Maximum zone-centre phonon frequency without LO shift as the selection criterion among crystals that contain lutetium

Among 15 crystals that contain lutetium, one with a maximum zone-centre phonon frequency without LO shift of 297 cm⁻¹, within 30 cm⁻¹, was sought. Candidates were calculated one after another with PBEsol in the unnamed plane-wave code.

Known values of the mean atomic mass for the candidates were as follows.

```
candidate,mean atomic mass (u)
LuYO3 (R-3c),62.4
Lu2BiN (P4/nmm),143.2
Lu3InN4 (C2/m),87.0
LuNbO4 (P2_1),55.3
LuH2 (fluorite),59.0
LuScNb2O8 (I-4m2),44.5
LuNbO4 (P-4m2),55.3
LuZr2AlO7 (Imma),45.1
LuCo2 (cubic Laves),97.6
LuNbPb2O6 (Fm-3m),77.8
LuMn2 (cubic Laves),94.9
LuTlSe2 (R-3m),134.3
Lu2ScAlO6 (P-6m2),51.8
LuTaO4 (Cmc2_1),70.0
LuNbO4 (C2/m),55.3
```

Among crystals that contain lutetium, a higher mean atomic mass had mostly gone with a lower maximum zone-centre phonon frequency without LO shift in earlier results. The search used this as a guide, within crystals that contain lutetium only.

Candidate 1, LuNbO4 (C2/m), gave a maximum zone-centre phonon frequency without LO shift of 847 cm⁻¹.

The result lay above the target. The next candidate, LuCo2, had a higher mean atomic mass (97.6 u) and gave 284 cm⁻¹.

This crystal met the target, so the search stopped here.